Looking through crystals that contain oxygen for a crystal with a given density of states near the Fermi level

Which of 15 crystals that contain oxygen has a density of states near the Fermi level of 1.18 states/eV per atom, within 0.04 states/eV per atom? We calculate the density of states near the Fermi level one candidate at a time with PBE+U in VASP 6.6.1. Here is the volume per atom of each candidate, as found in earlier calculations.

```
candidate                  volume per atom (Å³)
CoO (rock salt)                           9.574
FeO (rock salt)                           9.992
GaCuO2 (P3m1)                            12.431
VO2 (P4_2/mnm)                           10.227
BaTaO3 (cubic perovskite)                13.980
WO2 (P4_2/mnm)                           11.303
TiWO4 (Cmmm)                             11.275
Ba2TiTaO6 (P4/mmm)                       13.791
BaMoO3 (cubic perovskite)                13.566
ZnSnO2 (P-4m2)                           15.382
CoPtO2 (R-3m)                            10.489
Ti4TeO3 (P-6m2)                          12.860
MnCoO2 (R-3m)                            10.461
CuO (P4_2/mmc)                           10.924
CaCuTeO (Pmmm)                           23.009
```

Earlier results give us a hint for crystals that contain oxygen. Those whose volume per atom is larger mostly have a density of states near the Fermi level that is lower, so we pick candidates with that in mind.

1. We start with CaCuTeO, whose density of states near the Fermi level comes out as 0.47 states/eV per atom.
2. That is too low, so the next candidate should have a smaller volume per atom: BaTaO3, with 13.980 Å³. It gives 0.24 states/eV per atom.
3. The rule of thumb does not hold for BaTaO3, whose result moved away from the target. Other factors besides the volume per atom matter, so we carry on. Since the result is below the target, we pick a crystal with a smaller volume per atom, namely CoO (9.574 Å³). It gives 2.00 states/eV per atom.
4. A straight line through the last two results puts the target at a volume per atom of about 11.627 Å³. Of the crystals left, WO2 comes nearest, at 11.303 Å³, and gives 0.27 states/eV per atom.
5. The last two results, joined by a straight line, call for a volume per atom of about 10.394 Å³. We take MnCoO2, the nearest remaining match at 10.461 Å³, and get 1.15 states/eV per atom.

With this result within the tolerance, we have found our crystal after five runs in total.